We wish to determine the strain along the line at right angles to a shortest lattice vector under uniaxial stress for which Sn3PbO4 (single layer) has a mean nearest-neighbour distance of 2.2284 Å, allowing a tolerance of 0.0007 Å. Each trial is a calculation with PBEsol, carried out in the unnamed code. The admissible settings for a run are -1.6, -0.8, 0, +0.8 and +1.6 %. No other values can be treated.

At +0.8 %, the initial run gives 2.2246 Å. As the value found so far is too low and stretching a crystal usually moves its atoms apart, the search continues with +1.6 %. The result at this setting is 2.2284 Å. This agrees with the target within the tolerance, and the search concludes.